This entry searches 9 crystals of space group Pnma for one whose Debye temperature is 107.2 K to within 20.0 K. Candidates are calculated one after another with r2SCAN, using VASP. The candidates are listed below together with their known mean atomic mass.

| candidate | mean atomic mass (u) |
|---|---|
| Sc2O3 | 27.6 |
| SrH2 | 29.9 |
| CsPbI3 | 144.2 |
| TlAgSe | 130.4 |
| CoAs | 66.9 |
| HfRuSi | 102.5 |
| ZrNiSi | 59.3 |
| TlAgS | 114.8 |
| ZrMoSi | 71.8 |

The choice is guided by earlier results for crystals of space group Pnma, in which the Debye temperature mostly falls as the mean atomic mass rises.

First to be calculated is TlAgSe, which comes out at 141.3 K.

Since the result lies above the target, the next candidate should have a higher mean atomic mass. The crystal CsPbI3, with 144.2 u, gives 102.0 K.

With this the result falls inside the tolerance, which identifies the crystal that was looked for.